Setting biaxial strain in the (100) plane so that VCrO4 (P-42_1m) has the wanted volume per atom

Which biaxial strain in the (100) plane gives VCrO4 (P-42_1m) a volume per atom of 10.39 Å³, within 0.02 Å³? Each run is a PET-OMat-S calculation in UPET 0.3.1. Only the settings -2.4, -1.2, 0, +1.2 and +2.4 % are open for runs.

Starting at 0 %, the result is 10.30 Å³. The value so far is too low. Since stretching a crystal usually gives it more volume, the next setting is +1.2 %, which gives 10.39 Å³. This meets the target within the tolerance, and no further runs are needed.